Out of 10 films that contain aluminium, the search looks for one with an electron affinity of 3.594 eV ± 0.050 eV. Each candidate is calculated in turn with revPBE in Quantum ESPRESSO 7.5. The geometries used here were obtained from an earlier relaxation with PBE. Earlier calculations give the following values of band gap for the candidates.

```json
[
  {"candidate": "Al2SbP(110)", "crystal structure": "–", "film": "8 Å, Sb at the surface", "band gap (eV)": 0.2},
  {"candidate": "AlP(110)", "crystal structure": "–", "film": "8 Å, P at the surface", "band gap (eV)": 1.5},
  {"candidate": "AlBN2(11-20)", "crystal structure": "R3m", "film": "8.6 Å", "band gap (eV)": 2.5},
  {"candidate": "AlGaO3(100)", "crystal structure": "–", "film": "12 Å, Al at the surface", "band gap (eV)": 3.1},
  {"candidate": "Al2PN(11-20)", "crystal structure": "R3m", "film": "7.0 Å", "band gap (eV)": 1.4},
  {"candidate": "AlGa2SbP2(010)", "crystal structure": "–", "film": "12 Å, Sb at the surface", "band gap (eV)": 0.2},
  {"candidate": "AlBSbAs(11-20)", "crystal structure": "R3m", "film": "7.8 Å", "band gap (eV)": 0.7},
  {"candidate": "AlGa2InO6(100)", "crystal structure": "–", "film": "12 Å, In at the surface", "band gap (eV)": 2.4},
  {"candidate": "AlGa2P3(010)", "crystal structure": "–", "film": "12 Å, P at the surface", "band gap (eV)": 1.3},
  {"candidate": "ScAlGa2O6(100)", "crystal structure": "–", "film": "12 Å, Sc at the surface", "band gap (eV)": 3.4}
]
```

Earlier results for films that contain aluminium show that those with a larger band gap mostly have a smaller electron affinity. This guides the choice of the next candidate.

Calculated first, Al2SbP(110) has an electron affinity of 4.066 eV. As the result exceeds the target, the next candidate should have a larger band gap. AlGa2P3(010), with 1.3 eV, yields 4.180 eV. The result for AlGa2P3(010) moved away from the target, contrary to the rule of thumb. The band gap therefore does not determine the outcome alone. To bring the result down, a crystal with a larger band gap is chosen, namely AlGa2InO6(100) at 2.4 eV, and it yields 4.076 eV. To bring the result down, a crystal with a larger band gap is chosen, namely AlGaO3(100) at 3.1 eV, and it yields 3.593 eV. With this result the target of 3.594 eV is met within the tolerance, and this crystal is therefore the answer.